## The density of crystals of three elements: locating a target value

Calculations with PBE in VASP are used to search 13 crystals of three elements for one with a density of 4.25 g/cm³, within 0.30 g/cm³. Only one candidate is calculated at a time. Values of mean atomic mass, already available for all candidates, are listed here.

\begin{tabular}{lrr}
\hline
candidate & structure & mean atomic mass (u) \\
\hline
TiMoN & I4\_1md & 52.6 \\
Ge3Sn4C & Pm & 88.1 \\
Cs3CoF6 & Fm-3m & 57.2 \\
Ta3VSe10 & Pmm2 & 98.8 \\
ZrNb2O6 & Immm & 41.4 \\
AlPO4 & P6\_3mc & 20.3 \\
YGaP2 & P-4m2 & 55.1 \\
Hf3P2S3 & P-62m & 86.7 \\
MgZnAg6 & P4/mmm & 92.1 \\
Hf2NCl & P-6m2 & 101.6 \\
TiSi3O8 & Immm & 21.7 \\
CdPd5As & P4/mmm & 102.8 \\
TiCrC2 & R-3m & 31.0 \\
\hline
\end{tabular}

Among crystals of three elements, a higher mean atomic mass has mostly been found to go with a higher density. The choice of candidates is guided accordingly.

1. The first candidate chosen is MgZnAg6. Its density is calculated as 8.74 g/cm³.
2. Since the result exceeds the target, the next candidate should have a lower mean atomic mass. TiCrC2 is chosen (31.0 u), and 5.58 g/cm³ is obtained.
3. A value above the target calls for a crystal with a lower mean atomic mass. The choice falls on AlPO4 (20.3 u), which yields 1.89 g/cm³.
4. From a linear estimate based on the last two results, the target should be met at a mean atomic mass near 27.1 u. The closest candidate left is TiSi3O8, with 21.7 u, for which 4.13 g/cm³ is obtained.

The crystal sought has thus been found, after four runs.